Among 9 crystals of space group P4mm that contain ruthenium, the search is for a crystal with a density of states near the Fermi level of 0.271 states/eV per atom, within 0.020 states/eV per atom, and the candidates are taken one by one and calculated with r2SCAN using the unnamed plane-wave code. Already known for each candidate is the mean atomic mass, which the following table lists.

<table>
<tr><th>candidate</th><th>mean atomic mass (u)</th></tr>
<tr><td>NbPtIrRu</td><td>145.3</td></tr>
<tr><td>HfTaNbRu3</td><td>125.9</td></tr>
<tr><td>TiCuAgRu</td><td>80.1</td></tr>
<tr><td>PtRhRu2</td><td>125.0</td></tr>
<tr><td>ZrTaNbRu3</td><td>111.4</td></tr>
<tr><td>Al3NiRhRu</td><td>57.3</td></tr>
<tr><td>TiTaNbRu3</td><td>104.2</td></tr>
<tr><td>AlRhRuW</td><td>103.7</td></tr>
<tr><td>NiRuSi2</td><td>54.0</td></tr>
</table>

Previous results for crystals of space group P4mm that contain ruthenium suggest a common trend: where the mean atomic mass is higher, the density of states near the Fermi level is mostly higher as well, and the search draws on this.

1. The first crystal calculated is TiCuAgRu, which gives 0.301 states/eV per atom.
2. With the value too high, the next choice is Al3NiRhRu, which has a lower mean atomic mass of 57.3 u and gives 0.259 states/eV per atom.

It follows that this is the crystal being looked for, found after two runs.